Which biaxial strain in its plane gives ZrTiSn2S8 (single layer) a band gap of 0.307 eV within 0.005 eV? Runs with PBE in GPAW 26.7.0 answer this. Runs are possible only at 0, +1, +2 and +4 %.

At +4 %: 0.317 eV. The first run used the extreme setting, and its value was too high, so only settings on one side remain. Next is +1 %, giving 0.244 eV.

Since the target falls between the runs at +1 % and +4 %, +2 % is next. It gives 0.305 eV. That matches 0.307 eV within tolerance, and the search stops here, after three runs. Interpolating between runs gives about +2.33 % for exactly 0.307 eV.